### Li2La2Ti3O10 (I4/mmm): setting the volume per atom by pressure

The question is which pressure brings the volume per atom of Li2La2Ti3O10 (I4/mmm) to 10.153 Å³, within 0.050 Å³. Calculations with PBEsol in VASP 6.6.1 answer it. The set of possible settings is limited to 0, 4, 8, 12 and 16 GPa.

The first run, at 0 GPa, gives 11.361 Å³. So far the result is too high. Since pressure lowers the volume per atom, the next setting is 8 GPa. It gave 10.627 Å³.

The linear estimate from the last two runs is about 13.2 GPa. The closest setting on offer is 12 GPa. The result is 10.308 Å³. The last step helped but fell short. At 16 GPa, further along, the result is 10.043 Å³. The results for 12 GPa and 16 GPa straddle 10.153 Å³. These settings are neighbours. Neither result is close enough. 16 GPa gives the nearest value, 10.043 Å³. A straight line between the two results meets the target near 14.3 GPa.